At which biaxial strain in the (100) plane does the band gap of La4TeSO4 (Cmmm) reach 2.675 eV, within 0.005 eV? Calculations with MN15-L in VASP are used to answer this question. The atomic positions and cell shapes come from a prior relaxation at the r2SCAN level. Within this study, a crystal can be computed at -0.8, 0, +0.8 and +1.6 % only.

The search begins at 0 %, where the result is 2.657 eV. The result is too low. To learn which way the value moves, a second calculation is made at +0.8 %, which returns 2.628 eV. A straight line through the previous two results meets the target at approximately −0.50 %. Running at the nearest available setting, −0.8 %, gives 2.675 eV. The value is acceptably close to 2.675 eV, and no further runs are required.

The following table summarises each of these runs in turn, from the first to the last.

```
strain (%),band gap (eV)
0,2.657
0.8,2.628
-0.8,2.675
```